# Selecting one of the crystals that contain gallium by its Young's modulus

We looked for a crystal with a Young's modulus of 88.45 GPa, within 3.00 GPa, among 9 crystals that contain gallium. Each candidate was calculated in turn with PBEsol in the unnamed code. Previous calculations supplied the mean nearest-neighbour distance of all candidates, which are set out in the following table.

\begin{tabular}{lrr}
\hline
candidate & structure & mean nearest-neighbour distance (Å) \\
\hline
Ga3In2P5 & R3m & 2.400 \\
Al4Ga2Sb3AsP2 & Pm & 2.474 \\
AlGa2As2P & P3m1 & 2.406 \\
Ga3AsP2 & Imm2 & 2.368 \\
Al2Ga4SbP5 & Pm & 2.376 \\
NbGaN2 & P3m1 & 1.982 \\
GaInAsP & R3m & 2.427 \\
Al2Ga3InAs2N4 & P1 & 2.038 \\
Ga2O3 & R-3c & 1.931 \\
\hline
\end{tabular}

Among crystals that contain gallium, a larger mean nearest-neighbour distance had mostly gone with a lower Young's modulus in earlier results. The choice of candidates followed this trend.

For AlGa2As2P, the first candidate, the Young's modulus was 111.06 GPa.

The result exceeded the target, and a candidate with a larger mean nearest-neighbour distance was chosen, Al4Ga2Sb3AsP2 at 2.474 Å. This gave 90.24 GPa.

The crystal examined last was accordingly the one being looked for.